The target is an effective hole mass of 0.75 mₑ for SnS2 (Fd-3m), with a tolerance of 0.01 mₑ. The setting varied is pressure. Each run is an LDA calculation in FLEUR. The crystal structures had been relaxed with HSE06 before these calculations. Runs are available only at 0, 1, 2 and 3 GPa.

The first run, at 0 GPa, gives 0.88 mₑ.

The search began at the end of the range. That first value was too high. So the remaining settings all lie on one side. Next comes 2 GPa, which gives 0.78 mₑ.

The last two points, joined by a straight line, meet the target at about 2.6 GPa. The closest setting on offer is 3 GPa. There the value is 0.75 mₑ.

This is within the tolerance of the target. The search ends.